**Searching crystals with the rock-salt structure that contain selenium for a target volume per atom**

This page records a search among 12 crystals with the rock-salt structure that contain selenium for a volume per atom of 25.249 Å³ (tolerance 0.500 Å³). Calculations were done one by one with rSCAN in GPAW 26.7.0.

For each candidate the mean atomic mass is already known and given here.

| candidate | mean atomic mass (u) |
|---|---|
| BaSe | 108 |
| MgSe | 52 |
| ZnSe | 72 |
| SnSe | 99 |
| InSe | 97 |
| AlSe | 53 |
| GeSe | 76 |
| YSe | 84 |
| SrSe | 83 |
| CuSe | 71 |
| PbSe | 143 |
| CdSe | 96 |

Among crystals with the rock-salt structure that contain selenium, a higher mean atomic mass has mostly gone with a larger volume per atom in earlier results, so I let that guide which candidate to try.

I started with MgSe, which gives 20.461 Å³.

Below the target, so I went to a higher mean atomic mass. ZnSe (72 u) gives 18.725 Å³.

ZnSe broke the rule of thumb, moving away from the target, so mean atomic mass is only a rough guide. The search continued. Since the result is below the target, I picked SnSe, with a higher mean atomic mass of 99 u. Its result is 27.147 Å³.

The linear estimate from the last two points gives a mean atomic mass of about 93 u. Of the remaining crystals, CdSe comes closest at 96 u, with 22.900 Å³.

Too low. I moved to InSe, whose mean atomic mass is higher at 97 u, and got 25.151 Å³.

That is close enough to 25.249 Å³, so the search ends with this crystal.